This section determines which pressure brings the volume per atom of Pr2MgSnO6 (P4/mmm) to 12.183 Å³ within 0.030 Å³, using PBEsol in VASP 6.6.1. Calculations are available only at 0, 2.5, 5 and 10 GPa.

A first calculation at 0 GPa yields 12.371 Å³.

So far the value is too high. It is known that pressure lowers the volume per atom. The next run accordingly used 5 GPa and obtained 12.027 Å³.

From a linear estimate through the last two points, the target lies at about 2.7 GPa. The next run therefore uses 2.5 GPa and gives 12.193 Å³.

With this result inside the tolerance, the search is complete.